Which of the crystals that contain bromine reaches a target band gap

We search 11 crystals that contain bromine for one with a band gap of 2.756 eV within 0.100 eV, calculating the band gap with optB88-vdW in CP2K 2026.2 for one candidate at a time. Earlier calculations report the formation energy of all candidates, and the table below summarises these values.

| candidate | structure | formation energy (eV/atom) |
|---|---|---|
| Pt2BrN | P-4m2 | 0.364 |
| AlPd3Pb2Br2 | Imm2 | -0.349 |
| Ca2AsBr | P-6m2 | -1.561 |
| Au2BrCl | P3m1 | -0.019 |
| ZrHfBr3Cl5 | P1 | -2.003 |
| ZrHfBr4Cl4 | P2 | -1.963 |
| InCuBrCl | Amm2 | -0.626 |
| Hf2Ti2Br3N4Cl | Pm | -1.921 |
| KLiSn4Br10 | I422 | -1.279 |
| ZrHfBr8 | P2 | -1.794 |
| KInBrCl | Amm2 | -1.567 |

We rely on earlier results for crystals that contain bromine, in which a higher formation energy mostly accompanies a smaller band gap, to select among the candidates.

A first calculation for Ca2AsBr gives 1.017 eV. Being below the target, this points to a crystal with a lower formation energy, and ZrHfBr3Cl5, at -2.003 eV/atom, yields 2.945 eV. The straight line through the last two results meets the target at a formation energy of about -1.960 eV/atom, so ZrHfBr4Cl4, with -1.963 eV/atom, comes next. It gives 2.807 eV. With this result, the search finds the crystal that matches the target of 2.756 eV.